The aim is to find the share of Br replaced by S at which RbBr (rock salt) has a maximum gap near the Fermi level of 3.297 eV, to within 0.040 eV. The runs use PBEsol in GPAW. We can only run the calculations at 0, 6.25, 12.5 and 25 %.

First setting: 6.25 %. Result: 3.400 eV. Since the value is too high and one run cannot tell the direction, we also run at 12.5 %. The result is 3.379 eV. This moved in the right direction, though not far enough. The next run is further on, at 25 %, and gives 3.285 eV. This is within the tolerance, so the search ends here.